Task: pick out, from 9 crystals of space group Cm, one with a band gap of 0.312 eV (within 0.070 eV). The band gap comes from PBEsol+D3(BJ) runs in GPAW 26.7.0, one crystal per run. The structures were relaxed beforehand with PBEsol. For each candidate we already have the mean atomic mass:

| candidate | mean atomic mass (u) |
|---|---|
| Al3Ga2InP6 | 43.4 |
| AlGa2In2P5 | 55.1 |
| Al3Ga2InSb6 | 88.8 |
| Al3Ga2InN6 | 34.9 |
| Al3InO6 | 29.2 |
| AlGa2In2As5 | 77.1 |
| Cd3HgTe4 | 131.0 |
| MgZn2CdSe4 | 72.9 |
| Al3Ga2InAs6 | 65.4 |

We use a rule from earlier results for crystals of space group Cm. A higher mean atomic mass usually comes with a smaller band gap. This guides the choice.

We begin with Al3Ga2InN6. It gives 1.908 eV. That is too high. So we pick a crystal with a higher mean atomic mass: Al3Ga2InSb6, whose mean atomic mass is 88.8 u. It gives 0.573 eV. Too high. The next candidate should have a higher mean atomic mass. We take Cd3HgTe4 (131.0 u), which gives 0.270 eV. That matches 0.312 eV. The search ends after three runs.